## Setting the volume per atom of SnO2 (rutile) by varying the biaxial strain in the (110) plane

The question is this. At which biaxial strain in the (110) plane does the volume per atom of SnO2 (rutile) reach 13.089 Å³, within 0.050 Å³? Calculations with PBE in VASP 6.6.1 will answer it. Only the settings -2.4, -1.2, 0, +1.2 and +2.4 % can be computed. Values between them are not available.

The search starts at 0 %, which gives 12.617 Å³. So far the result is too low. It is known that stretching a crystal usually gives it more volume. The search therefore moves to +1.2 %. The value there is 12.868 Å³. A straight line through the two latest results suggests about +2.3 %. Since +2.4 % is the nearest setting, we run there. It gives 13.122 Å³. The result is close enough to 13.089 Å³. The search is complete after three runs.